We looked for the pressure at which TiNb4C2N3 (R-3m) has a volume per atom of 10.604 Å³, to within 0.010 Å³, using PBE in VASP. Only the settings 0, 2.5, 5 and 7.5 GPa were available for the runs.

At 0 GPa, the first calculation gave 10.778 Å³. Because pressure lowers the volume per atom and the last result was too high, the next setting followed directly: 2.5 GPa. Its run gave 10.688 Å³. Following a straight line through the last two points, the target should be reached near 4.8 GPa. We used 5 GPa, the nearest available setting, and obtained 10.601 Å³. The value was within the tolerance, so we stopped after three runs.